Which share of Zn replaced by Mg brings the Debye temperature of LiZnAs (half-Heusler) to a set value

The task is to find the share of Zn replaced by Mg at which the Debye temperature of LiZnAs (half-Heusler) reaches 392 K, within 2 K. We answer it with PBEsol calculations in VASP. Calculations are available only at 0, 25, 50, 75 and 100 %, so the answer has to be chosen from among these settings.

The search opens with a run at 0 %, which gives 387 K. We started at one end of the available settings, and the value there is too low. Only the settings on the opposite side can help, so the next run uses 25 % and yields 393 K.

Since this lies within the tolerance of the target value, we stop here, having made two runs in total. An interpolation between the runs puts exactly 392 K at roughly 20.8 %.